We want the biaxial strain in the (001) plane at which SiGeSnN4 (Pm) has a volume per atom of 13.32 Å³, with a tolerance of 0.03 Å³. Each run is a PET-OMAD-S calculation in UPET. The available settings are -2, -1, 0, +1 and +2 %. Values between them cannot be run.

We start at 0 %. The result is 13.01 Å³.

The next run uses +1 % and gives 13.15 Å³. This choice follows from two facts: the value so far is too low, and stretching a crystal usually gives it more volume.

The linear estimate from the last two runs is about +2.2 %. At +2 %, the nearest available setting, the result is 13.30 Å³.

No further runs are needed, because this value is within the tolerance. In total, the search took three runs.